The biaxial strain in the (0001) plane at which W3Mo5N8 (P-3m1) reaches a target mean nearest-neighbour distance

The mean nearest-neighbour distance of W3Mo5N8 (P-3m1) is to be brought to 2.137 Å, within 0.001 Å, by adjusting the biaxial strain in the (0001) plane. Each setting is calculated with PET-OMAD-S using UPET. Calculations are available only at the following settings: -3, -2, -1 and 0 %.

The first run, at 0 %, gives 2.146 Å.

The next run uses -2 % and gives 2.136 Å. This choice follows from the value so far being too high, since stretching a crystal usually moves its atoms apart.

This is within the tolerance, and the search ends after two runs.